For TaNbPdS6 (single layer), runs with PBE in VASP 6.6.1 were used to locate the strain along a shortest lattice vector under uniaxial stress that gives a mean nearest-neighbour distance of 2.419 Å ± 0.001 Å. The search is restricted to the computed settings, namely 0, +1.5, +3 and +6 %.

A first calculation at 0 % gives 2.413 Å.

As stretching a crystal usually moves its atoms apart, and the value obtained so far was too low, the search continued with +3 %. The result was 2.419 Å. The search therefore ends, having required two runs in total.